I looked for the pressure at which the change in volume per atom of Al3In3Sb3As2P (Cm) hits -1.9 % (tolerance 0.1 %), using PBE in CP2K 2026.2. Runs are only available at 0.5, 1, 1.5 and 2 GPa.

At 0.5 GPa the result is -1.0 %.
The value from the first run, at the edge of the available settings, is too high. That leaves one direction only, and 1.5 GPa gives -2.8 %.
The last two runs, joined by a straight line, put the target near 1.00 GPa. The closest available, 1 GPa, gives -1.9 %.
This is within the tolerance, and the search is done.